Which of 13 crystals of space group Cm has a band gap of 0.709 eV, within 0.050 eV? We calculate the band gap for one candidate at a time with PBEsol+D3(BJ) in VASP. Before these calculations, we relax all crystal structures with r2SCAN. The following table gives the mean atomic mass of the candidates, known before the search.

| candidate | mean atomic mass (u) |
|---|---|
| GaAlP2 | 40 |
| Zn4Cd2Se3S3 | 68 |
| Zn4Cd2Te2SeS3 | 76 |
| AlGaIn2AsN3 | 55 |
| CaMg2ZnCd2O6 | 40 |
| Zn4Cd2Te3S3 | 80 |
| AlGa4As5 | 68 |
| Ba3SrCu4O8 | 55 |
| Al4GaAs5 | 55 |
| GaAlAs2 | 62 |
| AlGaIn2AsP3 | 62 |
| MgZnCdO3 | 42 |
| AlGaIn2Sb3As | 96 |

Earlier results for crystals of space group Cm show that those with a higher mean atomic mass mostly have a smaller band gap. This guides the choice of the next candidate.

For the first candidate, AlGaIn2AsP3, the calculation yields a band gap of 0.779 eV. This is too high, so the next candidate has a higher mean atomic mass: AlGa4As5, at 68 u. It gives 0.692 eV. The search therefore ends with this crystal as the one sought.